**Search over biaxial strain in the (001) plane for a target volume per atom in GeC (rock salt)**

This record follows a search for the biaxial strain in the (001) plane that brings the volume per atom of GeC (rock salt) to 10.68 Å³, within 0.04 Å³. All runs used PBEsol in CP2K. Keep in mind that runs exist for -3, -1.5, 0, +1.5 and +3 % only.

At 0 %, the first run gives 10.61 Å³.

At this point the result is too low. It is known that stretching a crystal usually gives it more volume. The search therefore continues with +3 %, and the value becomes 11.00 Å³.

With the target somewhere between the results at 0 % and +3 %, the next run goes to +1.5 % and gives 10.80 Å³.

No setting reaches the target. The neighbouring settings 0 % and +1.5 % give results on either side of 10.68 Å³, but neither is within the tolerance. The closer one is 0 %, with 10.61 Å³. A straight line between the two results reaches 10.68 Å³ at about +0.6 %.